## Finding the pressure at which BeTe (zinc blende) reaches a target density

The question: at which pressure does the density of BeTe (zinc blende) reach 5.46 g/cm³, within 0.02 g/cm³? We answer it with PBEsol calculations in Quantum ESPRESSO. The available settings are 0, 2, 4 and 6 GPa. No other values can be run.

We start at 0 GPa. The result is 5.15 g/cm³.

The current result is too low. We know that pressure raises the density. So we move to 4 GPa. The result there is 5.46 g/cm³. This is within the tolerance. The search ends after two runs.